In this exercise, the pressure is varied until the volume per atom of TiSnC2 (R-3m) equals 11.477 Å³ within 0.020 Å³. The values are calculated with PBEsol using VASP 6.6.1. Runs may be carried out at 0, 1.5, 3 and 6 GPa, and at no other settings.

The first run, at 0 GPa, gives 11.593 Å³.
As the value found so far is too high and pressure lowers the volume per atom, the search continues with 3 GPa. The result at this setting is 11.431 Å³.
Drawing a straight line through the two most recent points, we expect the target at roughly 2.1 GPa. The closest setting we can use is 1.5 GPa. It gives 11.512 Å³.
The settings 1.5 GPa and 3 GPa are neighbours, and their results bracket the target of 11.477 Å³. Neither result, however, lies within the tolerance. The closer of the two is 1.5 GPa, with 11.512 Å³. A straight line between the two results reaches the target at about 2.1 GPa.